## Reaching a target density of states near the Fermi level for Ir (fcc) by adjusting the share of Ir replaced by Rh

Which share of Ir replaced by Rh gives Ir (fcc) a density of states near the Fermi level of 1.05 states/eV per atom? We accept any result within 0.02 states/eV per atom. To find out, we run PBEsol calculations in GPAW 26.7.0. Only the following settings can be chosen for a run: 0, 25, 50, 75 and 100 %.

At 0 %, the first calculation yields 0.93 states/eV per atom.

A result that is too low at the outermost setting leaves only one direction open. The subsequent run therefore used 25 %, for which the value was 1.05 states/eV per atom.

This is within the tolerance. So the search stops here.